Search among crystals of space group P31m that contain nitrogen for a target band gap

The question was which of 12 crystals of space group P31m that contain nitrogen came to a band gap of 3.417 eV, within 0.100 eV. Candidates were calculated one after the other with HSE06 in VASP. Before these runs, the structures had been relaxed using r2SCAN. The mean atomic mass of each candidate was already known:

| candidate | mean atomic mass (u) |
|---|---|
| Sc3Al3Ga5BN12 | 31.0 |
| ScIn5N6 | 58.6 |
| In6As5N | 89.8 |
| Sc3Al3GaB5N12 | 21.2 |
| Al6As5N | 45.9 |
| Ta2NbCr3N6 | 57.9 |
| In5BN6 | 55.7 |
| Sc3Al3In5BN12 | 40.4 |
| Ga6As5N | 67.2 |
| AlIn5N6 | 57.1 |
| In6Sb5N | 109.3 |
| In6AsN5 | 69.5 |

Earlier results for crystals of space group P31m that contain nitrogen showed that those with a higher mean atomic mass mostly had a smaller band gap. This guided the choice of candidates.

The first crystal calculated was AlIn5N6, with a result of 1.289 eV.

Since the value was too low, the next candidate needed a lower mean atomic mass. Sc3Al3GaB5N12, at 21.2 u, was run and gave 3.439 eV.

That matched the target of 3.417 eV within the tolerance, and the search among crystals stopped here.